For NaScNCl (R3m), the share of Na replaced by Li is varied until the mean nearest-neighbour distance comes to 2.277 Å, within 0.004 Å. The calculations use PBEsol in SIESTA. The available settings are 0, 33.3, 66.7 and 100 %, and runs at any other setting are not possible.

The search begins at 33.3 %, which gives 2.329 Å. This is above the target. One run does not show which way to go, so a second run is made at 66.7 %. It gives 2.288 Å. The direction was right, but the step was too short. Continuing to 100 % gives 2.279 Å. This matches the target within tolerance. Three runs in total.